We search 11 crystals of space group Cm for one with a shear modulus of 30 GPa, within 3 GPa. Each candidate is calculated in turn with SevenNet-0 in SevenNet.

For each candidate the formation energy is already known from earlier calculations:

| candidate | formation energy (eV/atom) |
|---|---|
| Zr2HfTiSi8 | −0.6099 |
| Si5Sn7 | 0.1492 |
| NbW2CN2 | −0.3554 |
| Y2Sc3InN6 | −1.4980 |
| Ge6TeSe5 | −0.2185 |
| CdRh2Ge2Pb | −0.2300 |
| MgZnSe2 | −0.9745 |
| VMoH | −0.1303 |
| AlGaIn2Sb4 | −0.1319 |
| ScTa2GaO8 | −2.7196 |
| Mg4CdO5 | −2.3106 |

Earlier results for crystals of space group Cm show that those with a higher formation energy mostly have a lower shear modulus. This guides the choice of candidates.

The search begins with NbW2CN2. Its calculated shear modulus is 119 GPa.

The result is above the target. Next is VMoH, with a higher formation energy of −0.1303 eV/atom, which gives 29 GPa.

This crystal is the one we were looking for.